## Finding the strain along a shortest lattice vector under uniaxial stress that gives WSeS (single layer) the right minimum direct gap

At what strain along a shortest lattice vector under uniaxial stress does WSeS (single layer) arrive at a minimum direct gap of 1.76 eV, give or take 0.01 eV? The search below answers this with PW91 calculations in FLEUR MaX-R8.1. The geometry of each crystal came from an earlier relaxation with PBEsol, a method other than the one used for the values here. Because runs can only be performed at -0.75, 0, +0.75 and +1.5 %, the question comes down to choosing among these settings.

The first run, at 0 %, gives 1.84 eV. This result is above the target, and one run alone cannot show which way the setting should move, so the next run is made at -0.75 %, giving 1.89 eV.

A linear estimate from the last two runs points to roughly +1.20 %, so the next run uses the nearest available setting, +1.5 %, and yields 1.76 eV. That falls inside the tolerance, which brings the search to a close.